The task is set for HfSe2 (single layer). At which share of Se replaced by Te does its mean nearest-neighbour distance come to 2.761 Å, within 0.005 Å? Calculations with CHGNet 0.3.0 in the chgnet package are used to answer this. Available settings: 0, 25, 50, 75 and 100 %. No other settings can be run.

First, 75 % is tried. It gives 2.770 Å. This is too high. From one run, the direction is not known. So a second run is made at 25 %. It gives 2.702 Å. The target is bracketed by 25 % and 75 %. A setting in between, 50 %, is taken. It gives 2.758 Å. The target of 2.761 Å is therefore reached within the tolerance. The search stops here. An interpolation between the runs places exactly 2.761 Å at about 56.3 %.